## Screening crystals that contain aluminium for a target minimum direct gap

This section searches 9 crystals that contain aluminium for a minimum direct gap of 0.678 eV, with a tolerance of 0.040 eV. The minimum direct gap is calculated for each candidate in turn, with PBE in Elk 10.4.9.

The candidates and their known mean atomic mass are as follows:

| candidate | structure | mean atomic mass (u) |
|---|---|---|
| AlGa2P3 | I-4m2 | 43.2 |
| Al3As2P | P3m1 | 43.6 |
| Al2InAs2P | Imm2 | 58.3 |
| Al3As2P | Imm2 | 43.6 |
| GaAlAs2 | R3m | 61.6 |
| Al3SbAs2 | I-4m2 | 58.8 |
| Al4Sb3As | P-43m | 68.5 |
| AlAgO2 | R-3m | 41.7 |
| BaHfAl2O6 | R32 | 46.6 |

For crystals that contain aluminium, earlier results suggest that the minimum direct gap is mostly smaller where the mean atomic mass is higher. The choice of candidates follows this trend.

1. The first candidate is Al3As2P (Imm2), with a minimum direct gap of 1.627 eV.
2. To bring the value down, a crystal with a higher mean atomic mass is chosen: Al2InAs2P, at 58.3 u. It gives 1.301 eV.
3. Since the value is too high, the search turns to a higher mean atomic mass, choosing GaAlAs2 (61.6 u). It gives 0.673 eV.

Since the value is within the tolerance, this crystal is the answer, and no further crystals need to be checked.